Exercise: at which shear strain between [010] and [100] does the mean nearest-neighbour distance of Sc2TaNbO8 (P2) reach 1.9520 Å, within 0.0004 Å? We answer this with calculations using PBE in Quantum ESPRESSO. The allowed settings are 0, +2.25, +4.5 and +6.75 %. We cannot run a calculation at any other setting.

First, a run at 0 %. This gives 1.9573 Å. The first run used a setting at one end of the range, and its value is too high. Only settings on one side remain. The next run uses +2.25 %. It gives 1.9547 Å. Fit a straight line to the last two points. The target falls at about +4.6 %. So the next run is at +4.5 %. It gives 1.9519 Å. This value is close enough to the target of 1.9520 Å. The search stops here.